Among 11 crystals that contain nitrogen, a crystal with a volume per atom of 13.15 Å³, to within 0.30 Å³, was sought. Candidates were calculated one after another with PBE, using the unnamed code. The table below gives the known mean atomic mass of each candidate.

| candidate | mean atomic mass (u) |
|---|---|
| Mg3ZrN3 (Immm) | 29 |
| YIn3N4 (P3m1) | 61 |
| Hf3N (P6_3/mmc) | 137 |
| Sc2GaN3 (P6/mmm) | 34 |
| TiAl2N3 (P3m1) | 24 |
| GeN (Cmcm) | 43 |
| Si4N3 (P-43m) | 22 |
| PN (Pnma) | 22 |
| Al3BN2 (I4mm) | 20 |
| Ge2N (CdI2 type) | 53 |
| MgSi2N2 (P6/mmm) | 22 |

Earlier work on crystals that contain nitrogen had shown a general tendency for a higher mean atomic mass to accompany a larger volume per atom, and the search followed this tendency.

1. For Al3BN2, the first candidate, the calculated volume per atom was 11.27 Å³.
2. As the value fell short of the target, the next candidate was Ge2N, whose mean atomic mass was higher at 53 u. The result was 15.41 Å³.
3. A linear estimate based on the last two results gave a mean atomic mass of about 35 u. The candidate Sc2GaN3, with 34 u, was closest and resulted in 13.15 Å³.

The crystal was therefore the one sought, and the search concluded.